Locating a crystal with a set maximum gap near the Fermi level among sulfur-doped crystals

Which of 15 sulfur-doped crystals has a maximum gap near the Fermi level of 3.4 eV, within 0.1 eV? Candidates are run in turn with r2SCAN+D3(BJ)-ATM in the unnamed code. Starting point: change in volume per atom per candidate, from earlier calculations.

```
candidate   crystal structure                     defect  change in volume (%)
LaClO                  P4/nmm  S-doped, cell of 48 atoms                  0.18
Ga4GeSb2Se              I-42m  S-doped, cell of 40 atoms                 −0.75
ZnCu2SiTe4              I-42m  S-doped, cell of 32 atoms                 −2.29
Bi2Se3                   R-3m  S-doped, cell of 35 atoms                 −0.50
Sb2TeSe2                  R3m  S-doped, cell of 35 atoms                 −0.50
GaSb              zinc blende  S-doped, cell of 32 atoms                 −0.78
Sc3GaN4                  R-3m  S-doped, cell of 32 atoms                  3.39
Ta2O5                    Cmmm  S-doped, cell of 42 atoms                  0.08
Ba2MgP2                  Ibam  S-doped, cell of 30 atoms                 −0.80
KNbO3                    P4mm  S-doped, cell of 40 atoms                  3.32
Sr3V2O8                  R-3m  S-doped, cell of 52 atoms                  2.72
Ca2Ta2O7                Fd-3m  S-doped, cell of 44 atoms                  2.66
Sr3Al2O6               I4/mmm  S-doped, cell of 44 atoms                  3.74
ZnGeO3                    R3c  S-doped, cell of 40 atoms                  3.62
ZrSiO4                 I4_1/a  S-doped, cell of 24 atoms                  5.04
```

Guiding rule, from earlier results for sulfur-doped crystals: the change in volume per atom and the maximum gap near the Fermi level mostly rise together, so a larger change in volume per atom points to a larger maximum gap near the Fermi level. First candidate: S-doped Sr3Al2O6. Calculated maximum gap near the Fermi level: 2.0 eV. This is too low, so a crystal with a larger change in volume per atom is next: S-doped ZrSiO4, with 5.04 %. It gives 3.4 eV. The search ends here with this crystal. Total: two runs.